Question: at which biaxial strain in the (001) plane does the volume per atom of PdSe (P4_2/m) reach 20.213 Å³, within 0.060 Å³? We answer this with PBE calculations in CP2K. Only the settings -3, -1.5, 0, +1.5 and +3 % are available for runs.

The first run, at 0 %, gives 20.811 Å³. The search stands at a value that is too high. It is known that stretching a crystal usually gives it more volume. Following that, the next setting is −3 %. It gives 20.205 Å³. That is within the tolerance of the target. The search ends here.